For NaLaTi2O6 (P4/mmm), the question is which strain along [010] under uniaxial stress gives a volume per atom of 11.74 Å³, within 0.01 Å³. Calculations with PBEsol, run in GPAW 26.7.0, are used to answer it. The data set covers the settings -2.4, -1.2, 0, +1.2 and +2.4 % and no others.

Run one is made at 0 %. It gives 11.60 Å³.

The value so far is too low. Since stretching a crystal usually gives it more volume, the next setting to try is +2.4 %, which gives 11.74 Å³. This meets the target within the tolerance, and the search stops after two runs.